Which of the crystals that contain tellurium reaches a target density

We search 14 crystals that contain tellurium for one with a density of 5.490 g/cm³ within 0.100 g/cm³, calculating the density with PET-OMat-S in UPET for one candidate at a time.

For every candidate, the mean atomic mass is already known and appears in the following table.

| candidate | mean atomic mass (u) |
|---|---|
| Cu3PTe4 (I-42m) | 91.5 |
| Cd5Te4Se (R3m) | 115.1 |
| GeTe (R3m) | 100.1 |
| Cd6TeSeS4 (P3m1) | 84.1 |
| ZnBe2CdTe2Se2 (Cm) | 76.1 |
| ZnCd2Hg3Te6 (P3m1) | 138.1 |
| CdSn2Pb3TeSe5 (Cmmm) | 124.5 |
| SnPb4Te2S3 (I4mm) | 129.9 |
| Ge5TeSe4 (C2/m) | 80.7 |
| Hg2TeS (P4/mmm) | 140.2 |
| CoAg2SiTe4 (I-4) | 101.6 |
| Ga2TeS2 (I4_1md) | 66.2 |
| Zn4Cd4TeSeS6 (Fmm2) | 69.4 |
| SnTe2 (Fd-3m) | 124.6 |

The choice follows a trend from earlier results for crystals that contain tellurium: those with a higher mean atomic mass mostly show a higher density.

Starting with Hg2TeS, we find a density of 9.027 g/cm³. Being above the target, this points to a crystal with a lower mean atomic mass, and Zn4Cd4TeSeS6, at 69.4 u, yields 4.688 g/cm³. The straight line through the last two results meets the target at a mean atomic mass of about 82.5 u, so Cd6TeSeS4, with 84.1 u, comes next. It gives 4.929 g/cm³. The last two results place the target at a mean atomic mass of about 118.3 u on a straight line. Nearest among the remaining crystals is Cd5Te4Se (115.1 u), which gave 5.459 g/cm³. This crystal therefore matches the target of 5.490 g/cm³, and the search stops after four runs.